Screening crystals of two elements for a target density

Which of 14 crystals of two elements has a density of 3.045 g/cm³, within 0.400 g/cm³? Candidates are calculated one at a time with PBEsol in VASP.

Each candidate is listed with its known mean atomic mass:

| candidate | mean atomic mass (u) |
|---|---|
| InAg3 (Cu3Au type) | 109.61 |
| Ti3Ir (Pm-3n) | 83.96 |
| CaSi2 (CdI2 type) | 32.08 |
| PtSe (NiAs type) | 137.03 |
| Sb2Te3 (C2/c) | 125.26 |
| Mg5Ag (R32) | 38.23 |
| Ta4Nb (I4/m) | 163.34 |
| SbTe3 (R3m) | 126.14 |
| TmAl2 (cubic Laves) | 74.30 |
| AgC6 (P6/mmm) | 25.71 |
| La2O3 (Ia-3) | 65.16 |
| CoNi3 (Cmmm) | 58.75 |
| CoGe2 (I4/mcm) | 68.06 |
| Ru6W (I4/mmm) | 112.89 |

The choice is guided by earlier results for crystals of two elements: a higher mean atomic mass there mostly comes with a higher density.

1. Run 1: La2O3, giving 6.038 g/cm³.
2. Too high. A candidate with a lower mean atomic mass is next, CaSi2 (32.08 u), which gives 2.551 g/cm³.
3. The last two results give a linear estimate of about 36.77 u for the mean atomic mass, so Mg5Ag, at 38.23 u, is next. It gives 3.107 g/cm³.

The crystal therefore meets the target 3.045 g/cm³, which completes the search.